The task was to find the strain along [100] under uniaxial stress at which the volume per atom of SiGeO4 (Cmmm) reached 8.67 Å³, within 0.01 Å³. This was answered with calculations using PBEsol in VASP 6.6.1. Calculations were possible only at -1.5, -0.75, 0, +0.75 and +1.5 %, so the search was restricted to these settings.

The search began with a run at 0 % and a result of 8.62 Å³. The value at that point was too low. Since stretching a crystal usually gives it more volume, the next run used +1.5 %, which gave 8.72 Å³. A straight line through the last two runs reached the target at about +0.75 %. The nearest available setting was +0.75 %, which gave 8.67 Å³. This met the requirement, and no further runs were made.